Calculations with PBE in VASP are used to find the biaxial strain in the (001) plane at which the band gap of Mg2GeSnN4 (Pc) comes to 1.47 eV, within 0.01 eV. For this question, results can be obtained at -1, 0, +1 and +2 % only.

A first run was made at 0 %, giving 1.70 eV. This value is too high, and from a single run the direction of the correction cannot be told, so a second run was made at +1 %. It gave 1.59 eV. According to a straight line through the last two points, the target lies at about +2.1 %. A run at the nearest setting, +2 %, yielded 1.47 eV. The result lies within the tolerance of the target, and no further runs are made. In total, three runs were required.